Which strain along [11-20] under uniaxial stress gives BN (wurtzite) the required maximum zone-centre phonon frequency without LO shift

The task is to find the strain along [11-20] under uniaxial stress at which the maximum zone-centre phonon frequency without LO shift of BN (wurtzite) reaches 1103.3 cm⁻¹, within 1.0 cm⁻¹. PBEsol calculations in the unnamed plane-wave code provide the answer. The setup permits calculations at -1.5, 0, +1.5 and +3 % and at no other settings.

A first calculation at -1.5 % returns 1125.8 cm⁻¹. The search opens at the extreme end of the range, and the result there is too high. That leaves settings on one side only. We run +1.5 % next and obtain 1109.4 cm⁻¹. The straight line through the two latest runs hits the target at about +2.6 %. We take +3 %, the nearest setting, and obtain 1103.7 cm⁻¹. This is close enough to 1103.3 cm⁻¹ to meet the tolerance, so no further runs follow.